## Search among crystals that contain tin for a target band gap

Which of 16 crystals that contain tin has a band gap of 1.37 eV, within 0.20 eV? The band gap is calculated with r2SCAN+D3(BJ) in the unnamed plane-wave code, one candidate at a time.

Each candidate has a formation energy from earlier calculations. These are listed below.

```
candidate   structure  formation energy (eV/atom)
ZrTaSn2Se8       P2/m                       −0.80
ZnSn3O4          Pmm2                       −1.33
Si3SnO8          Immm                       −2.56
SnSeS            P2/m                       −0.51
SnTeS             R3m                       −0.06
ZnSnO2           C2/m                       −1.20
PtSnSe2S2        P2/m                       −0.53
WSnS4           P-6m2                       −0.53
Li2SnF6         P-31m                       −3.02
SnSiO4          P-6m2                       −2.14
ZrSnSe4         P-3m1                       −1.01
CdSnO2         P2_1/m                       −1.26
ZnSn3O4          I4mm                       −1.34
ZnCu2SnO4        P4mm                       −0.88
CuSn3O4          Pmm2                       −1.15
ZrHfSn2S8          Pm                       −1.22
```

For crystals that contain tin, earlier results link a higher formation energy to a smaller band gap in most cases. Candidates are chosen with this in mind. The calculation for CdSnO2 comes first and yields 0.72 eV. Since the value is below the target, the search moves to a lower formation energy. ZnSn3O4 (I4mm), at −1.34 eV/atom, yields 1.52 eV. The search ends with this crystal.